### Locating the share of Te replaced by S at which In3Sb3Te8Se (Cm) reached the desired volume per atom

Calculations with PBE+D3(BJ) in VASP were made to find at which share of Te replaced by S the volume per atom of In3Sb3Te8Se (Cm) would come to 30.36 Å³, with a tolerance of 0.40 Å³. Calculations could be performed at 0, 37.5, 50, 75 and 100 %, and at these settings alone.

Starting at 37.5 %, the calculation gave 27.52 Å³. As the result lay below the target and the direction was not yet known, a second run was made at 75 %. This gave 25.16 Å³. The value had moved away from the target, so the next run went the other way, to 0 %, and gave 30.30 Å³. With this value inside the tolerance, the search was complete after three runs.